Calculations with MACE-MPA-0 in MACE determine the strain along [001] under uniaxial stress at which TiVSi2 (Immm) has a mean nearest-neighbour distance of 2.5490 Å, to within 0.0020 Å. Runs are available only at 0, +1, +2 and +3 %.

Run 1 at 0 % yields 2.5387 Å. The result so far is too low, and stretching a crystal usually moves its atoms apart. This points to +1 %, which gives 2.5490 Å. The target is 2.5490 Å, and this result is within tolerance. The search ends after two runs.